## Which biaxial strain in the (001) plane gives the wanted density for KCr2TlF6 (Fm-3m)

To find the biaxial strain in the (001) plane that gives KCr2TlF6 (Fm-3m) a density of 5.23 g/cm³ (within 0.01 g/cm³), I ran VASP with PBEsol at several settings. We can only run it at 0, +1, +2 and +3 %.

The first run, at 0 %, gave 5.38 g/cm³. The value is too high. From physics, stretching a crystal usually lowers its density. So the next run uses +1 %. The result is 5.31 g/cm³. A linear estimate from the last two runs puts the target near +2.1 %. I used +2 %, the closest setting available. The result was 5.25 g/cm³. That went the right way, but not far enough. Next was +3 %, further on. It gave 5.19 g/cm³. The search ends without a match. The target of 5.23 g/cm³ lies between the results for +2 % and +3 %, which are neighbouring settings. Both miss the tolerance. +2 % comes closest, with 5.25 g/cm³. A line between the two points gives about +2.3 %.

All runs are in the table below, first to last.

\begin{tabular}{lr}
\hline
strain (\%) & density (g/cm³) \\
\hline
0 & 5.38 \\
1 & 5.31 \\
2 & 5.25 \\
3 & 5.19 \\
\hline
\end{tabular}